**Choice of biaxial strain in the (001) plane for a target density in HfN (rock salt)**

The task in this entry is to find the biaxial strain in the (001) plane at which the density of HfN (rock salt) comes to 14.258 g/cm³, with a tolerance of 0.020 g/cm³. I use LDA in VASP. I can only run calculations at the following settings: 0, +0.5, +1 and +1.5 %.

The run at 0 % comes first and gives 14.375 g/cm³. So far the result is too high. It is known that stretching a crystal usually lowers its density. This points me to +1 %, and that run gives 14.137 g/cm³. From the last two runs, a straight line points to about +0.49 %. At +0.5 %, the nearest available setting, the result is 14.256 g/cm³. This meets the target of 14.258 g/cm³ within the tolerance, so no further run is needed.